The search covers 8 crystals that contain silicon and looks for a minimum direct gap of 2.12 eV, allowing 0.20 eV. Candidates are calculated singly with HLE17, using VASP. Structural relaxation was carried out earlier with HSE06, and the relaxed structures served as input for these calculations.

Each candidate's mean atomic mass is already known and serves as a guide. The values are listed below.

| candidate | structure | mean atomic mass (u) |
|---|---|---|
| CdCu2SiS4 | Pmn2_1 | 49.5 |
| InCuSi2O6 | R3 | 33.1 |
| MgSiAs2 | I-42d | 50.6 |
| ZnCu2SiS4 | Pmn2_1 | 43.6 |
| SiO2 | P3_221 | 20.0 |
| SiO2 | I-42d | 20.0 |
| SiGe | zinc blende | 50.4 |
| SiC | P3m1 | 20.0 |

Among crystals that contain silicon, earlier results show that those with a higher mean atomic mass mostly have a smaller minimum direct gap. This guides the choice of the next candidate. For MgSiAs2, the first crystal calculated, the minimum direct gap is 1.89 eV. Since the result lies below the target, a crystal with a lower mean atomic mass is taken next: CdCu2SiS4, at 49.5 u, which gives 1.99 eV. This crystal satisfies the target within the tolerance, which ends the search after two runs.